## Finding the pressure that gives TaAl2Ni (I4/mmm) a target Fermi velocity

We want to find the pressure at which TaAl2Ni (I4/mmm) has a Fermi velocity of 2.81 ×10⁵ m/s, to within 0.01 ×10⁵ m/s, using PBEsol in GPAW 26.7.0. Because runs can only be done at 0, 1.5, 3, 4.5 and 6 GPa, the question has to be settled at one of these settings.

The search begins at 0 GPa, where the value is 2.67 ×10⁵ m/s.

The first run used the setting at the very end of the range, and its result came out too low. That leaves only the settings on one side of it, so the next run used 1.5 GPa, which gave 2.71 ×10⁵ m/s.

The value changed the right way but fell short, so we push on to 3 GPa, which yields 2.75 ×10⁵ m/s.

The last step went the right way but not far enough, so the next run goes further, to 4.5 GPa. It gives 2.78 ×10⁵ m/s.

Fitting a straight line through the two most recent results gives about 6.0 GPa, and the nearest setting, 6 GPa, yields 2.81 ×10⁵ m/s.

The result is within the tolerance, which completes the search after five runs.